We seek the number of layers at which BiTeCl (P6_3mc) has a band gap of 0.5 eV, to within 0.1 eV. The band gap is calculated with r2SCAN+D3(BJ) using VASP. All structures had been relaxed with PBE+D3(BJ) before these calculations were made. Consider only 1, 2, 3 and 4 layers, since runs at any other setting are not possible here.

At 4 layers, the calculation yields 0.0 eV. At the outermost setting the value is too low. The remaining candidates all lie on one side, and the next is 2 layers. This run gives 1.3 eV.

Since the target falls between the values at 2 layers and 4 layers, we try 3 layers, which lies in between, and obtain 0.5 eV. The tolerance is satisfied, and the search is complete.